We search for the biaxial strain in the plane normal to [001] that brings the volume per atom of ZrSe2 (CdI2 type) to 21.9 Å³. The tolerance is 0.3 Å³. All runs use PBEsol in the unnamed code. Calculations can be done for -3.7, 0, +0.59, +2.49 and +3.21 % and for no other setting.

The first run, at +0.59 %, gives 22.8 Å³. The current value is too high. The next setting follows from physics, because stretching a crystal usually gives it more volume. We choose 0 %. It yields 22.6 Å³.

Drawing a straight line through the last two results gives about -2.07 %. The nearest setting we can use is -3.7 %. There the value is 21.3 Å³. Between -3.7 % and 0 % the result passes the target of 21.9 Å³. Still, neither setting comes within the tolerance. We report -3.7 %, with 21.3 Å³, as the closest. The target would be reached at about -1.99 % on a straight line between them.